### Finding a wanted density of states near the Fermi level among crystals that contain germanium

I used LDA in GPAW with local orbitals to find which of 12 crystals that contain germanium reaches a density of states near the Fermi level of 1.06 states/eV per atom. The tolerance was 0.04 states/eV per atom, and each run covered one candidate. Before these calculations, the structures were relaxed with r2SCAN.

The candidates and their known mean atomic mass:

```
candidate,structure,mean atomic mass (u)
CdCuGe2P4,I-4,55.64
Pd2Pt2Si3Ge,Pm,94.99
GePbP2,I-42d,85.44
Co2Ge,P6_3/mmc,63.50
CdGe2SnP4,I-4,62.53
Mn3Ge,Cu3Au type,59.36
CdCo2Ge,Heusler,75.73
TaGe2,P6_222,108.74
LiCo2Ge,Heusler,49.36
TiTaSiGe,Pmm2,82.38
GeSn,I-4m2,95.67
GeSn,wurtzite,95.67
```

I went by a trend seen in earlier results for crystals that contain germanium. Those with a higher mean atomic mass mostly have a lower density of states near the Fermi level. I started with CdCo2Ge, which gives 0.87 states/eV per atom. This falls short. Co2Ge has a lower mean atomic mass, 63.50 u, so I tried it next. It gives 1.07 states/eV per atom. That settles it, after two runs in total.